For TaNbCN (P-6), we search for the biaxial strain in the (11-20) plane that gives a volume per atom of 12.017 Å³ within 0.020 Å³, using PBE in CP2K 2026.2. A run is possible at -0.75, 0, +0.75 and +1.5 %, and at no setting in between or beyond.

The first run, at 0 %, gives 11.916 Å³. So far the result is too low. Because stretching a crystal usually gives it more volume, the next run uses +1.5 % and obtains 12.134 Å³. A linear estimate from the last two runs puts the target near +0.69 %. We run at +0.75 %, the closest setting available, and obtain 12.024 Å³. This value falls within the tolerance of the target, so the search ends here after three runs.